This search looks for the share of Ba replaced by Sr that brings the maximum atomic spin moment of BaFeO3 (cubic perovskite) to 3.410 μB within 0.005 μB. All runs use r2SCAN in VASP. At present, the calculations can be carried out at 0, 33.3, 66.7 and 100 % only.

A first run at 0 % comes out at 3.455 μB. Starting from an end setting gave a result that is too high. The search therefore proceeds in the one direction left open, to 33.3 %, where the result is 3.454 μB.

Since the value moved the right way but fell short, 100 % is tried next, with a result of 3.358 μB. From the last two runs, a straight line puts the target at about 64 %. Closest to that is 66.7 %, with a result of 3.408 μB. That is close enough to 3.410 μB, and the search stops after four runs.